### Screening crystals of space group R-3m for a given bulk modulus

Among 14 crystals of space group R-3m, one with a bulk modulus of 165 GPa, within 10 GPa, is sought. Calculations use MACE-MPA-0 in MACE, for one candidate at a time. Earlier calculations provide the mean nearest-neighbour distance for each candidate, as listed in the table.

```
candidate,mean nearest-neighbour distance (Å)
TiSi5N8,1.837
Co4AgPd3,2.671
GePb4,2.857
HfTaO4,2.171
Mg2GaIn3O8,2.062
Eu2ZnAl3,2.999
LuNbC2,2.304
MoSn3S8,2.521
MoSiN2,2.029
CrMoN2,2.106
Co2PtRh,2.624
NbGeO4,2.117
Ni3Pd2,2.559
ZrCrN2,2.146
```

Among crystals of space group R-3m, earlier results link a larger mean nearest-neighbour distance to a lower bulk modulus in most cases. This guides the search. MoSiN2 is calculated first. It gives 305 GPa. This is too high. So a crystal with a larger mean nearest-neighbour distance is next: Ni3Pd2, with a mean nearest-neighbour distance of 2.559 Å. It gives 185 GPa. From the last two results, a linear estimate gives a mean nearest-neighbour distance of about 2.647 Å. Among the remaining crystals, Co2PtRh is nearest, at 2.624 Å. The calculation gives 228 GPa. This result goes the wrong way. By the rule of thumb, Co2PtRh should have come closer. Clearly the mean nearest-neighbour distance is not the only factor. The search continues. Since the result is too high, GePb4 comes next. Its mean nearest-neighbour distance of 2.857 Å is larger. The calculation gives 29 GPa. A straight line through the last two results puts the target at a mean nearest-neighbour distance of about 2.698 Å. Of the crystals left, Co4AgPd3 comes nearest, with 2.671 Å. It gives 163 GPa. This is the crystal that was sought.